The aim here is to find the strain along [1-100] under uniaxial stress at which Si3N4 (P6_3/m) has a band gap of 5.834 eV, to within 0.010 eV, using HSE06@PBE in GPAW. Before these calculations, all structures were relaxed with PBEsol. We can run calculations at -2.4, -1.2, 0, +1.2 and +2.4 %, and at no other settings.

Our first run is at 0 % and gives 5.785 eV. That falls short of the target, but with one point we cannot say which way to move. A run at +1.2 % gives 5.839 eV. Since this lies within the tolerance, no further runs are needed.